### Tuning the volume per atom of ScZrInC (P-6m2) by biaxial strain in the (10-10) plane

We determine the biaxial strain in the (10-10) plane for which the volume per atom of ScZrInC (P-6m2) comes to 17.916 Å³, within 0.040 Å³, by a sequence of calculations with r2SCAN in VASP. At settings other than -3, -2, -1 and 0 %, no runs could be done.

The calculation at 0 % serves as a starting point and gives 18.480 Å³. The current result is too high, and stretching a crystal usually gives it more volume. This fixes the side on which the next setting is chosen. At -2 % the calculation gives 17.931 Å³. This result is close enough to the target of 17.916 Å³, so the search stops here, after two runs in total.